For Zr2Hf2Se3S5 (single layer), the mean nearest-neighbour distance should reach 2.750 Å, within 0.010 Å. The task is to find the share of S replaced by Te at which this happens. Each run is a PBEsol calculation in CP2K. Runs are possible only at the following settings: 0, 20, 60, 80 and 100 %.

The first run, at 60 %, gives 2.631 Å.
The result is below the target. With only one run, the direction is not yet known. A second run at 20 % gives 2.585 Å.
The last step went the wrong way. So the next run is at 80 %, on the other side. It gives 2.699 Å.
The result is closer to the target, but not close enough. I continued in the same direction to 100 %. There the result is 2.757 Å.
This is within the tolerance. The search is complete.

All runs are collected in the following table. They appear in the order in which they were done.

| share replaced (%) | mean nearest-neighbour distance (Å) |
|---|---|
| 60 | 2.631 |
| 20 | 2.585 |
| 80 | 2.699 |
| 100 | 2.757 |